One candidate at a time, r2SCAN calculations in VASP 6.6.1 give the effective electron mass of 11 crystals that contain aluminium, until one reaches 0.13 mₑ within 0.01 mₑ.

The band gap of each candidate is known from earlier calculations:

```
candidate	structure	band gap (eV)
Al4AsP3	Pmm2	1.7
Al3InAg4Te8	C2	1.3
NaAl2Ag3B2S8	C2	2.6
Al3GaIn2Sb2As4	Cm	1.0
AlCuS2	R-3m	1.8
AlGaAg2Te4	I-4	1.1
HfZnAl2N4	Pm	2.9
AlGa5Sb6	C222	0.6
Al4Cu4Se7S	Imm2	1.3
LaYAl2O6	R32	5.1
AlIn3O4	Amm2	1.8
```

Among crystals that contain aluminium, a larger band gap has mostly gone with a larger effective electron mass in earlier results. The search uses this as a guide.

First, AlGa5Sb6 is calculated: 0.04 mₑ. The result is too low. Next is Al3GaIn2Sb2As4, whose band gap is larger (1.0 eV), giving 0.07 mₑ. Since the value falls short of the target, Al3InAg4Te8 follows, with a larger band gap (1.3 eV) and a result of 0.13 mₑ. This is within tolerance of the target, 0.13 mₑ, so this crystal is the one sought. The search took three runs.